The biaxial strain in the (010) plane that gives SiGe2SnO8 (Immm) a chosen minimum direct gap

At which biaxial strain in the (010) plane does the minimum direct gap of SiGe2SnO8 (Immm) reach 5.00 eV? A deviation of 0.04 eV is allowed. The runs use PBE0@PBE in GPAW 26.7.0. These calculations used fixed structures. They had been relaxed earlier with PBEsol. The settings at which a calculation may be performed are restricted to -2.4, -1.6, -0.8 and 0 %.

The search begins at 0 %. There the value is 4.57 eV. The first value was too low. It came from a setting at the end of the range. Every other setting lies on the same side. We try −1.6 % and get 4.92 eV.

The result came closer to the target. The next run moves further, to −2.4 %. It yields 5.10 eV. Here the search stops without success. The results for −2.4 % and −1.6 % lie on either side of 5.00 eV. No setting sits between these two. Neither result falls within the tolerance. Of the two, −1.6 % is closer, giving 4.92 eV. A linear estimate places the target near −1.96 %.